Which pressure gives Ga2SbAs (R3m) a volume per atom of 24.5 Å³, within 0.1 Å³? This is determined with PET-OMat-S in UPET. The available settings are limited to 0, 1.5, 3, 4.5 and 6 GPa.

A first run at 0 GPa yields 26.9 Å³. The current value is too high. It is known that pressure lowers the volume per atom. The next setting is therefore 3 GPa, giving 25.5 Å³. The last two runs, joined by a straight line, put the target at about 5.1 GPa. The run at 4.5 GPa, nearest available, gives 25.0 Å³. A straight line through the last two runs reaches the target at about 6.0 GPa. The nearest available setting, 6 GPa, gives 24.5 Å³. This is within the tolerance. The search is complete after four runs.